### The minimum direct gap of crystals of space group R-3c: selecting a candidate with a desired value

The search covers 16 crystals of space group R-3c, of which one with a minimum direct gap of 3.059 eV, to within 0.100 eV, is required. Each candidate is calculated individually with PBE in VASP 6.6.1. The formation energy of each candidate is known from earlier calculations and is listed below.

| candidate | formation energy (eV/atom) |
|---|---|
| Ba4HfO6 | -2.84 |
| Ba4PdO6 | -2.12 |
| BaMgC2O6 | -2.20 |
| YGaO3 | -2.65 |
| ScBO3 | -3.03 |
| ScF3 | -3.97 |
| YCrO3 | -2.77 |
| LiTaO3 | -2.72 |
| ScAlO3 | -3.18 |
| LuCrO3 | -2.77 |
| GaBiO3 | -1.44 |
| LuYO3 | -3.49 |
| Ga2O3 | -1.81 |
| LaLuO3 | -3.54 |
| InBO3 | -2.05 |
| ScCoO3 | -2.14 |

Among crystals of space group R-3c, a higher formation energy has in earlier results mostly gone together with a smaller minimum direct gap. The search draws on this tendency.

LuYO3 is calculated first and gives 3.626 eV.

Since the value exceeds the target, the next candidate should have a higher formation energy. The choice falls on ScBO3 (-3.03 eV/atom), which gives 4.135 eV.

Contrary to the rule of thumb, the calculation for ScBO3 moves the result away from the target, so factors other than the formation energy must play a part. The search continues. Being too high, this value points to a crystal with a higher formation energy. YGaO3, with -2.65 eV/atom, is calculated next and gives 3.710 eV.

The last two results, joined by a straight line, point to a formation energy of about -2.07 eV/atom. This is best matched among the remaining candidates by InBO3 (-2.05 eV/atom), for which the value is 3.023 eV.

This crystal is therefore the one sought, and the search ends.